Searching strontium vacancies for a target defect formation energy

Question: which of 12 strontium vacancies reaches a defect formation energy of 1.80 eV, within 0.30 eV? Candidates are taken one by one and calculated with r2SCAN in VASP. From previous calculations, the outward shifts of the neighbours of the candidates are:

| candidate | crystal structure | defect | mean outward shift of neighbours (Å) |
|---|---|---|---|
| SrPtAs | P6_3/mmc | Sr vacancy, cell of 23 atoms | 0.00 |
| SrHfB2C2 | P-3m1 | Sr vacancy, cell of 23 atoms | 0.00 |
| SrYPb6 | Fm-3m | Sr vacancy, cell of 31 atoms | -0.15 |
| SrF2 | fluorite | Sr vacancy, cell of 23 atoms | 0.16 |
| SrMoO4 | I4_1/a | Sr vacancy, cell of 23 atoms | 0.11 |
| SrHfFe2O6 | R3 | Sr vacancy, cell of 39 atoms | 0.03 |
| SrAlSi | P-6m2 | Sr vacancy, cell of 23 atoms | 0.02 |
| SrI2 | fluorite | Sr vacancy, cell of 23 atoms | 0.11 |
| BaSrZrGeO6 | F-43m | Sr vacancy, cell of 39 atoms | 0.10 |
| SrAlGeH | P3m1 | Sr vacancy, cell of 35 atoms | 0.01 |
| Sr3P4 | Fdd2 | Sr vacancy (site 2 of 2), cell of 27 atoms | 0.02 |
| SrTe | rock salt | Sr vacancy, cell of 31 atoms | 0.04 |

In previous results for strontium vacancies, the defect formation energy is mostly higher when the outward shift of the neighbours is larger. That trend guides which candidate to try.

The first candidate is the Sr vacancy in SrTe, with a defect formation energy of 2.43 eV. That is above the target, so the next candidate has a smaller outward shift of the neighbours: the Sr vacancy in SrHfFe2O6, at 0.03 Å. It gives 8.01 eV. Contrary to the rule of thumb, the Sr vacancy in SrHfFe2O6 lands further from the target. The outward shift of the neighbours is clearly not all that counts. We continue. Since the value lies above the target, we take the Sr vacancy in SrYPb6, whose outward shift of the neighbours is smaller at -0.15 Å. Its result is 1.96 eV. This crystal is the one that was looked for, so the search stops here.